Using r2SCAN in VASP, the biaxial strain in the (001) plane is varied until the density of CoSi2 (fluorite) lies within 0.005 g/cm³ of 5.175 g/cm³. The available settings were limited to -3, -2, -1 and 0 %.

The search begins at 0 %, with a result of 5.096 g/cm³.

The value so far is too low. Since stretching a crystal usually lowers its density, the next setting is −2 %, which gives 5.172 g/cm³. With this value inside the tolerance, the search stops after two runs.